The question here is at which pressure the lattice parameter a of BP (wurtzite) reaches 3.16 Å, within 0.01 Å. We answer it with r2SCAN calculations in VASP. The available settings are limited to 0, 2, 4 and 8 GPa.

The first run, at 0 GPa, gives 3.19 Å.

Our current value is too high, and pressure usually shortens the lattice parameters. The search therefore moves to 4 GPa, which gives 3.16 Å.

This lies within the tolerance around the target of 3.16 Å, and the search stops after two runs.